To find the biaxial strain in the (001) plane that gives Sr3HfMn2O9 (P4/mmm) a maximum atomic spin moment of 2.852 μB (within 0.006 μB), I ran a series of HSE06 calculations in VASP 6.6.1. Before these calculations, the structures had been relaxed with a different method, r2SCAN. Only the following settings can be run: -2.25, -1.5, -0.75 and 0 %.

At 0 % the result is 2.950 μB. At an end of the range, the first value was too high. There is nothing further out to try, so the search steps inward to −1.5 %, where the value is 2.849 μB.

This result is close enough to 2.852 μB, and the search ends after two runs. For reference, interpolation between the runs puts exactly 2.852 μB at about −1.455 %.